Finding the biaxial strain in the (001) plane that gives InPd (CsCl type) a chosen volume per atom

The aim is to find the biaxial strain in the (001) plane at which InPd (CsCl type) has a volume per atom of 18.406 Å³, within 0.020 Å³. The runs were made with PBE in CP2K 2026.2. The choice is limited to 0, +1, +2 and +3 %, since these are the only settings at which runs can be made.

The result of the first run, at 0 %, is 18.262 Å³. Here the value is too low, and stretching a crystal usually gives it more volume. This points to +1 % as the next setting, which yields 18.358 Å³. The result approached the target but fell short, so the search continues at +2 %, which gives 18.470 Å³. Between +1 % and +2 %, two neighbouring settings, the result passes the target of 18.406 Å³, yet neither run lands within the tolerance. The best available setting is +1 %, which gives 18.358 Å³. Joining the two results with a straight line suggests about +1.4 %.